# Picking a crystal by mean nearest-neighbour distance from crystals of space group R3m

Target: a mean nearest-neighbour distance of 2.4605 Å (tolerance 0.0100 Å) among 10 crystals of space group R3m. I run SevenNet-0 in SevenNet 0.13.0 on one candidate after another.

I already have the mean atomic mass for each of them:

| candidate | mean atomic mass (u) |
|---|---|
| MgZnCd3Te5 | 106.5 |
| ZnHgTeS | 106.4 |
| MgZrNi2Sb2 | 79.4 |
| GaIn4Sb2P3 | 86.5 |
| Zn4HgS5 | 62.2 |
| AlGa6As5P2 | 63.0 |
| CrMoCN | 43.5 |
| Nb3AlRu8 | 92.9 |
| Ga3InP4 | 56.0 |
| Zn2TeS | 72.6 |

Earlier results for crystals of space group R3m show that those with a higher mean atomic mass mostly have a larger mean nearest-neighbour distance. I use this to choose the next candidate.

1. First candidate: ZnHgTeS. Its mean nearest-neighbour distance comes out as 2.5710 Å.
2. Too high. I switch to a lower mean atomic mass, choosing Nb3AlRu8 at 92.9 u: 2.6605 Å.
3. The result for Nb3AlRu8 moved away from the target, against the rule of thumb, so mean atomic mass is not all that counts. I carry on. Since the value is too high, I pick Zn2TeS, whose mean atomic mass is lower at 72.6 u. Result: 2.4566 Å.

It matches 2.4605 Å within the tolerance, so this is the crystal I wanted.